Here 10 crystals that contain yttrium are checked one at a time for a density of 3.8 g/cm³, to within 0.1 g/cm³, using PET-OMat-S in UPET 0.3.1. Already known for all candidates is the mean atomic mass, listed below.

| candidate | structure | mean atomic mass (u) |
|---|---|---|
| Y3GaN4 | P3m1 | 49.1 |
| YCd4PO4 | P4/mmm | 63.4 |
| YScGaN3 | Cm | 40.9 |
| YSeF | R-3m | 62.3 |
| Y2Sc3InP6 | Cm | 51.1 |
| SrYFe2O5 | P4/mmm | 40.9 |
| YNbCS | R3m | 56.5 |
| YAgGe | P-62m | 89.8 |
| YScAl2N4 | Pmmm | 30.5 |
| YSc4B2N7 | Cm | 27.7 |

For crystals that contain yttrium, the mean atomic mass and the density have mostly risen together in earlier results. So we pick candidates with that in mind.

For YAgGe, the first candidate, the calculation gives 7.1 g/cm³. The last result sits above the target. Next comes YScAl2N4, with its lower mean atomic mass of 30.5 u, and it gives 4.5 g/cm³. Since the result is too high, we turn to YSc4B2N7, which has a lower mean atomic mass (27.7 u). It gives 3.8 g/cm³. This crystal meets the target, and we stop.